The question to be answered is which of 12 crystals that contain nitrogen has a volume per atom of 6.03 Å³, within 0.30 Å³. The volume per atom is calculated for one candidate at a time with PBEsol in VASP. Below, each candidate is listed together with its known mean atomic mass.

| candidate | structure | mean atomic mass (u) |
|---|---|---|
| BN | P3m1 | 12.4 |
| GaN | P3m1 | 41.9 |
| Sc5Al11N16 | P1 | 23.3 |
| Si2N2O | Cmc2_1 | 20.0 |
| BaMg2N2 | I4/mcm | 42.8 |
| GaN | NiAs type | 41.9 |
| Be3WN4 | Cmmm | 33.4 |
| Ga3InN4 | Pm | 47.5 |
| MgIn2N2 | R-3m | 56.4 |
| Ga2PN | Cm | 46.1 |
| Si3N4 | P6_3/m | 20.0 |
| Ga3AlN4 | P1 | 36.5 |

The selection is guided by earlier results for crystals that contain nitrogen, in which a higher mean atomic mass mostly accompanies a larger volume per atom.

The first candidate chosen is Be3WN4. Its volume per atom is calculated as 7.85 Å³.

The value lies above the target. A candidate with a lower mean atomic mass is therefore needed, and Sc5Al11N16, with 23.3 u, is calculated, giving 11.53 Å³.

For Sc5Al11N16, the value departs from the target instead of approaching it, which shows that the mean atomic mass is not the only factor. The search goes on. Since the result exceeds the target, the next candidate should have a lower mean atomic mass. BN is chosen (12.4 u), and 5.87 Å³ is obtained.

This crystal meets the target within the tolerance, and no further candidates are examined after three runs.